## The mean nearest-neighbour distance of ZrS3 (P2_1/m) as a function of strain along [010] under uniaxial stress

This section reports on a search for the strain along [010] under uniaxial stress at which ZrS3 (P2_1/m) attains a mean nearest-neighbour distance of 2.329 Å, with a tolerance of 0.001 Å. All runs use PET-OMat-S+D3(BJ) in UPET. Calculations can be carried out only at the following settings: -3, -1.5, 0, +1.5 and +3 %.

The initial run was made at 0 % and produced 2.336 Å. Because stretching a crystal usually moves its atoms apart, a value that is too high indicates which side of the range to pursue. The run at −1.5 % was chosen on that basis and yields 2.333 Å. A straight line through the last two runs reaches the target at about −3.5 %. The nearest available setting is −3 %, which gave 2.329 Å. This lies within the tolerance of the target, and the search is concluded after three runs.